The question is which of 14 point defects in crystals that contain tantalum reaches a defect formation energy of 5.19 eV, within 0.30 eV. I compute the candidates one by one with PBEsol in VASP.

The table gives the maximum shift of a host atom of each candidate, taken from earlier calculations.

```
candidate  crystal structure                                                           defect  max. shift of a host atom (Å)
Ti2TaWN2                P4mm                 W-on-Ti antisite (site 1 of 2), cell of 24 atoms                            0.1
TaNb3N4                 Pmm2                       Nb vacancy (site 2 of 3), cell of 31 atoms                            0.1
Ta3NbO10                  P1                       O vacancy (site 1 of 10), cell of 27 atoms                            0.2
TaN                NiAs type                                 H interstitial, cell of 37 atoms                            0.1
TaNbC2                  P2/m                       Ta vacancy (site 1 of 2), cell of 23 atoms                            0.1
TaNbVN3                 P3m1                                      V vacancy, cell of 23 atoms                            0.1
Y2TaNbO8                  C2                        O vacancy (site 3 of 4), cell of 23 atoms                            0.2
Ba2ZrTaO6              Fm-3m                                     Ta vacancy, cell of 39 atoms                            0.2
TaNbCN                   R3m                                      N vacancy, cell of 27 atoms                            0.1
TaNbAl6                 C2/m       Al vacancy (next to 8 Al, 1 Nb and 3 Ta), cell of 23 atoms                            0.1
TaW6Mo                  R-3m  Mo-on-W antisite (next to 3 Mo, 1 Ta and 4 W), cell of 32 atoms                            0.0
TaW2N3                   R32                                     Ta vacancy, cell of 23 atoms                            0.1
NaLiTa2O6                 R3                                     Na vacancy, cell of 39 atoms                            0.4
LuYTa2O8                  C2                                Lu interstitial, cell of 25 atoms                            0.3
```

Among point defects in crystals that contain tantalum, those with a larger maximum shift of a host atom have mostly shown a higher defect formation energy in earlier results. I relied on this when selecting candidates.

Starting with the Ta vacancy in TaW2N3, I obtain a defect formation energy of −0.02 eV.

Too low, so next comes the Lu interstitial in LuYTa2O8 with a larger maximum shift of a host atom of 0.3 Å, giving 3.12 eV.

The last two results, joined by a straight line, suggest a maximum shift of a host atom of about 0.4 Å. I take the Na vacancy in NaLiTa2O6 (0.4 Å) as the nearest candidate left and get 5.10 eV.

So this crystal is the one I was looking for, found after three runs.